**Search for the biaxial strain in the (001) plane at which CaMgAsI (Pmm2) reaches a given maximum zone-centre phonon frequency without LO shift**

For CaMgAsI (Pmm2), the biaxial strain in the (001) plane is varied until the maximum zone-centre phonon frequency without LO shift comes to 331.24 cm⁻¹ within 0.70 cm⁻¹. Runs use VASP 6.6.1 with PBEsol. Calculations can be run at 0, +1, +2 and +3 % and at no other settings.

At +3 %, the first calculation gives 321.29 cm⁻¹. The first run used an end of the available range and gave a value below the target. Only settings on one side remain, so +2 % is run next. It gives 326.50 cm⁻¹. The last two runs give a linear estimate of about +1.1 %, so the next run is at +1 %, the nearest available setting. It gives 331.46 cm⁻¹. The result lies within the tolerance of the target, and the search stops after three runs.